The aim is a density of 3.477 g/cm³ for Y2MgGeS6 (P-6m2), with a tolerance of 0.020 g/cm³. The required pressure is located by a series of PBE calculations in Quantum ESPRESSO. The settings considered here are restricted to 0, 2, 4 and 8 GPa.

Starting at 0 GPa, the calculation gives 3.268 g/cm³.

It is known that pressure raises the density. With the current value too low, the calculation was therefore repeated at 2 GPa, which yielded 3.375 g/cm³.

A linear estimate from the last two runs places the target near 3.9 GPa. The closest setting available is 4 GPa, and it yields 3.470 g/cm³.

The target is thus reached within the tolerance, and the search was completed after three runs.

All runs described above are listed in the table below in the order in which they were performed.

| pressure (GPa) | density (g/cm³) |
|---|---|
| 0 | 3.268 |
| 2 | 3.375 |
| 4 | 3.470 |